**The strain along [110] under uniaxial stress at which CoSi2 (fluorite) attains a prescribed uniaxial stress**

Calculations with LDA in the unnamed code are used to find the strain along [110] under uniaxial stress at which the uniaxial stress of CoSi2 (fluorite) matches 3.26 GPa, with a tolerance of 0.60 GPa. Runs were possible at -3, -1.5, +1.5 and +3 % only, and the discussion below is confined to these settings.

At −3 %, the initial calculation yields a value of −5.27 GPa.

At −1.5 %, the calculation gives −2.79 GPa. This setting was selected because the preceding value was too low and because more stretching needs more tensile stress.

From the last two runs, a linear estimate gives about +2.2 %. Of the available settings, +1.5 % lies closest, and it yields 3.18 GPa.

This is sufficiently close to the target value of 3.26 GPa, and the search ends here.